Finding the biaxial strain in the (001) plane that gives RbGaO2 (Fd-3m) a chosen strain normal to the plane

This section determines the biaxial strain in the (001) plane that brings the strain normal to the plane of RbGaO2 (Fd-3m) to −2.62 % within 0.30 %. The calculations use LDA in CP2K. The setting must come from the list -2, -1, +1 and +2 %, as these are the only values at which a run is possible.

The search opens with a run at +1 %. It yields −1.73 %. The value so far is too high. Since a crystal that is stretched in a plane usually gets thinner across it, the next run moves to +2 %, which gives −3.45 %. No available setting meets the target of −2.62 %. It lies between the results for the neighbouring settings +1 % and +2 %, but both miss the tolerance. The search reports +2 % as the closest, with −3.45 %, and a linear interpolation places the target at about +1.5 %.